## Finding the biaxial strain in the (001) plane that gives LaMg7 (P4/mmm) a desired in-plane stress

Calculations with PBEsol in the unnamed code are used to determine the biaxial strain in the (001) plane at which LaMg7 (P4/mmm) reaches an in-plane stress of -1.138 GPa, allowing a deviation of 0.100 GPa. Calculations are available only at -2, -1, +1 and +2 %, so the answer can be given only in terms of these settings.

The first setting tried is -1 %, which gives -0.548 GPa.

The present value is too high. Given that more stretching needs more tensile stress, the appropriate step is towards -2 %, and the run at that setting returned -1.116 GPa. Since this agrees with the target of -1.138 GPa within the tolerance, no further runs are needed.